### Finding the right strain along [010] under uniaxial stress for the transverse strain of AlGaIn2As2N2 (P2)

We looked for the strain along [010] under uniaxial stress that brings the transverse strain of AlGaIn2As2N2 (P2) to 0.48 %, with a tolerance of 0.06 %, using PBE in VASP. Our choice was restricted to the settings we could actually run, which were -1.6, -0.8, +0.8 and +1.6 %.

The first run, at -1.6 %, gives 0.61 %. So far the value is too high. We know that a crystal that is stretched in one direction usually shrinks across it, so the next step was +0.8 %, which gave -0.30 %. The runs at -1.6 % and +0.8 % enclose the target. At -0.8 %, between them, the result is 0.31 %. Neither -1.6 % nor -0.8 % gets within the tolerance of the target, even though 0.48 % lies between their results and no setting lies between them. The best we have is -1.6 % at 0.61 %. Interpolating linearly gives an estimate of about -1.25 %.